The question is which biaxial strain in its plane gives Nb2VMo3S12 (single layer) a density of states near the Fermi level of 0.920 states/eV per atom, to within 0.010 states/eV per atom. I answered it with GFN1-xTB calculations in tblite. Runs are only available at -3, -1.5, 0, +1.5 and +3 %.

Starting at 0 %: 0.819 states/eV per atom. Too low. With one point the direction is unclear, so a second run at +3 % gives 0.926 states/eV per atom. Close enough to 0.920 states/eV per atom, so that ends the search after two runs.